This search looks for the strain along a shortest lattice vector under uniaxial stress at which the film height of SnPbCl4 (single layer) equals 2.92 Å, with a tolerance of 0.01 Å. The calculations are done with PBE in VASP. Results can be obtained at 0, +1, +2 and +4 %, but not at intermediate settings.

Starting at 0 %, the calculation returns 3.00 Å. A value too high at the extreme setting leaves settings on one side only. Of these, +1 % comes next. Its result is 2.98 Å. The last two runs, joined by a straight line, meet the target near +4.0 %. Of the available settings, +4 % is closest. It gives 2.92 Å. This meets the tolerance. The search is complete.

Below, the same runs appear in tabular form, earliest first.

\begin{tabular}{lr}
\hline
strain (\%) & height (Å) \\
\hline
0 & 3.00 \\
1 & 2.98 \\
4 & 2.92 \\
\hline
\end{tabular}